We search for the biaxial strain in its plane that brings the electron affinity of BiSb3Te6 (single layer) to 4.38 eV, allowing 0.02 eV, using PBEsol in VASP. Runs are possible only at 0, +0.5, +1 and +1.5 %, so the answer is limited to these settings.

The search begins at +1 %, which gives 4.51 eV. The first value is too high, and one point gives no direction. The run at +0.5 % returns 4.43 eV. Drawing a straight line through the last two points gives about +0.19 %. The nearest setting we can use, 0 %, yields 4.35 eV. Neither 0 % nor +0.5 % meets the tolerance, although the target of 4.38 eV lies between their results and the two settings are neighbours. The closest result is 4.35 eV, from 0 %. Drawing a straight line between both results gives about +0.19 % for the target.